Question: at which biaxial strain in the (001) plane does the band gap of AlWO4 (C2/m) reach 1.93 eV, within 0.01 eV? Calculations with GLLB-SC in GPAW 26.7.0 answer it. The calculations use structures relaxed beforehand with HSE06. Runs are available only at -1.2, 0, +1.2 and +2.4 %.

At 0 %, the first run gives 2.02 eV.

The value is above the target. With one run the direction is not known, so the second run is at +2.4 %. Result: 1.93 eV.

That is close enough to 1.93 eV. Search done after two runs.